At what pressure does W4MoN5 (Cm) arrive at a lattice parameter c of 5.695 Å, give or take 0.004 Å? The search below answers this with CHGNet 0.3.0 calculations in the chgnet package. Because runs can only be performed at 0, 4, 8 and 12 GPa, the question comes down to choosing among these settings.

The search begins at 0 GPa, where the result is 5.754 Å.

It is known that pressure usually shortens the lattice parameters. Since the value found so far is too high, the search shifts accordingly to 8 GPa, where the result is 5.697 Å. That falls inside the tolerance, which brings the search to a close.